Our aim was to locate the biaxial strain in the (001) plane at which SiO2 (C2) has an effective electron mass of 1.241 mₑ, allowing a deviation of 0.020 mₑ, and we did this through a series of WC calculations in SIESTA 5.4.2. Structural relaxation had already been carried out with PBEsol before these values were calculated. The set of settings we were able to run comprises -1.5, 0, +1.5 and +3 % and nothing else.

The search opened with a run at 0 %, which gave 1.374 mₑ. Since the value was above the target and one run alone gave no indication of direction, we tried +1.5 % next and obtained 1.248 mₑ. Since this is within the tolerance, the search was complete.